**Locating the share of P replaced by Sb that sets the Debye temperature of BP (zinc blende)**

We sought the share of P replaced by Sb at which the Debye temperature of BP (zinc blende) reaches 1075 K, within 30 K, using PBEsol calculations in VASP. Only the settings 0, 25, 50, 75 and 100 % can be computed.

At 75 %, the first calculation gave 536 K. Since one run alone gives no direction and the value was too low, a second run followed at 25 %. It yielded 788 K. The last run approached the target but did not reach it. The next run, further along at 0 %, yielded 1066 K. This meets the tolerance. In total, the search required three runs.